Here's the question. We have 10 sheets that contain selenium. Which one has an electron affinity of 3.9 eV, within 0.1 eV? We calculate the electron affinity with HSEsol in VASP 6.6.1, one candidate at a time. Structures first, then these numbers. The structures were relaxed with PBE.

The table below shows the band gap for each candidate. We have these from earlier calculations.

\begin{tabular}{lr}
\hline
candidate & band gap (eV) \\
\hline
BiSb3Te2Se4 & 1.2 \\
MoSe2 & 2.0 \\
Bi2Sb2Te3SeS2 & 0.9 \\
Ge4Te3Se & 1.3 \\
GeSnSe2S2 & 0.9 \\
Ti3Se5S & 1.5 \\
HfPtSe4 & 1.6 \\
LaBiSeSO & 1.3 \\
Sc2Te2Se & 1.4 \\
As2Se3 & 2.6 \\
\hline
\end{tabular}

We look at earlier results for sheets that contain selenium. Those with a larger band gap mostly show a smaller electron affinity. So we choose with that in mind.

Start with Sc2Te2Se. It comes out at 4.4 eV. Too high. So next we want a larger band gap. That's HfPtSe4, at 1.6 eV. It gives 4.5 eV. That's the wrong way for HfPtSe4, even though the rule of thumb said otherwise. So the band gap isn't everything. The search goes on. Since the result is too high, a candidate with a larger band gap is chosen. MoSe2 has a band gap of 2.0 eV and gives 3.9 eV. This crystal fits. The search ends here.